Of 12 crystals of space group P3m1, which reaches a Young's modulus of 34.5 GPa (tolerance 8.0 GPa)? Each candidate is calculated in turn with PET-OMat-S in UPET. Earlier calculations give the following volume per atom for the candidates.

```
candidate,volume per atom (Å³)
TiSi4C5,11.06
NiCuRh,12.47
AlIn2BAs4,24.06
InCo2Cu,14.24
LiNiSeS,15.62
ZnHg2Te2S,31.19
Cd4Hg2Se5S,29.58
ZnSnN2,14.05
Si4GeSnC4,13.35
GaAlP2,20.89
Al2InP3,22.59
HfTiMoN3,10.53
```

For crystals of space group P3m1, volume per atom and Young's modulus have mostly moved in opposite directions in earlier results: a larger volume per atom, a lower Young's modulus. Candidates are picked accordingly.

First candidate: Al2InP3, with a Young's modulus of 102.1 GPa.

Since the value is above the target, Cd4Hg2Se5S follows, with its larger volume per atom of 29.58 Å³. It gives 40.9 GPa.

That matches the target within tolerance. The search ends with this crystal.